Calculations with PBEsol in CP2K 2026.2 are used to determine the biaxial strain in the (0001) plane at which Zr2InC (P6_3/mmc) has a mean nearest-neighbour distance of 2.501 Å, to within 0.001 Å. Calculations are available only at the following settings: -1, 0, +1 and +2 %.

The first run, at +1 %, gives 2.520 Å. The current value is too high, and the physics offers a clear guide here: stretching a crystal usually moves its atoms apart. Following this, the search turns to -1 %, where the value is 2.501 Å. The value falls within the tolerance, and the search stops here, having used two runs.